Out of 13 films that contain tellurium, one with an ionisation energy of 5.371 eV is sought, within 0.060 eV. Each candidate is calculated in turn with r2SCAN in the unnamed code. Known values of the band gap, from earlier calculations, are listed for each candidate below.

```
candidate,crystal structure,film,band gap (eV)
CdHgTeS(11-20),R3m,6.7 Å,1.28
ZnHg2Te3(010),Imm2,6.7 Å,1.30
Cd4HgTe4Se(100),Imm2,9.1 Å,1.59
MgCdTe2(11-20),P3m1,6.9 Å,2.64
Pb2TeSe(001),C2/m,14.5 Å,0.83
MgZnHgTe3(11-20),P3m1,11.2 Å,1.58
Zn2BeTeSe2(11-20),P3m1,4.0 Å,3.19
CdHgTeSe(11-20),P3m1,9.1 Å,1.31
MgTe(10-10),NiAs type,10.9 Å,1.88
TlAgTe(010),Pnma,9.7 Å,1.24
Sc6TeO12(10-11),R-3,11.8 Å,3.51
Na4MgTe2Cl2(100),I4/mmm,8.8 Å,1.99
ThBaTe4(110),C2/m,5.7 Å,1.37
```

Earlier results for films that contain tellurium show that those with a larger band gap mostly have a higher ionisation energy. This guides the choice of the next candidate.

The first candidate is MgZnHgTe3(11-20). Its ionisation energy comes out as 5.440 eV.

Too high. The search moves to a smaller band gap and takes ThBaTe4(110) (1.37 eV). Its result is 5.359 eV.

This crystal is the one that was looked for, and the search ends after two runs.